There are 15 crystals that contain gold to choose from, and the goal is a maximum zone-centre phonon frequency without LO shift of 246 cm⁻¹ within 10 cm⁻¹. Candidates are calculated in turn with PET-OMat-S in UPET.

The mean nearest-neighbour distance of each candidate is already known from earlier calculations:

```json
[
  {"candidate": "Ag6Au7", "structure": "R-3m", "mean nearest-neighbour distance (Å)": 2.8039},
  {"candidate": "In3Au", "structure": "Pm-3n", "mean nearest-neighbour distance (Å)": 2.9930},
  {"candidate": "MnAuSb", "structure": "half-Heusler", "mean nearest-neighbour distance (Å)": 2.7999},
  {"candidate": "CuAuSn2", "structure": "Pnnm", "mean nearest-neighbour distance (Å)": 2.7172},
  {"candidate": "CoAuSn2", "structure": "Pmma", "mean nearest-neighbour distance (Å)": 2.6124},
  {"candidate": "Mn6AlAuC2", "structure": "P4/mmm", "mean nearest-neighbour distance (Å)": 2.0869},
  {"candidate": "Al4NiAu", "structure": "Cccm", "mean nearest-neighbour distance (Å)": 2.5593},
  {"candidate": "K6InAuS4", "structure": "R-3", "mean nearest-neighbour distance (Å)": 2.8333},
  {"candidate": "Cd2AgAu", "structure": "Heusler", "mean nearest-neighbour distance (Å)": 2.9360},
  {"candidate": "Ag3Au3Sn2", "structure": "R-3m", "mean nearest-neighbour distance (Å)": 2.8858},
  {"candidate": "Au7Pt", "structure": "Fm-3m", "mean nearest-neighbour distance (Å)": 2.9186},
  {"candidate": "Al5Co4Au", "structure": "Cm", "mean nearest-neighbour distance (Å)": 2.4287},
  {"candidate": "CdNi2Au2Ge", "structure": "P-6m2", "mean nearest-neighbour distance (Å)": 2.6147},
  {"candidate": "InNiAu2", "structure": "Pmmm", "mean nearest-neighbour distance (Å)": 2.8790},
  {"candidate": "AuPdSn8", "structure": "C222", "mean nearest-neighbour distance (Å)": 2.8472}
]
```

For crystals that contain gold, earlier results link a larger mean nearest-neighbour distance to a lower maximum zone-centre phonon frequency without LO shift in most cases. This is used to pick the next candidate.

I started with AuPdSn8 and got a maximum zone-centre phonon frequency without LO shift of 147 cm⁻¹.

Since the value falls short, a candidate with a smaller mean nearest-neighbour distance comes next. That is CuAuSn2 (2.7172 Å), which gives 204 cm⁻¹.

From the last two results, the linear estimate is a mean nearest-neighbour distance of about 2.6214 Å. Among those left, CdNi2Au2Ge is nearest with 2.6147 Å. It gives 226 cm⁻¹.

The straight line through the two most recent results crosses the target at a mean nearest-neighbour distance of about 2.5215 Å. Al4NiAu, at 2.5593 Å, is the closest candidate left and gives 344 cm⁻¹.

A linear estimate from the last two points places the target near a mean nearest-neighbour distance of 2.6053 Å. The nearest candidate left is CoAuSn2 (2.6124 Å), which gives 243 cm⁻¹.

This is close enough to 246 cm⁻¹, and the search ends here after five runs.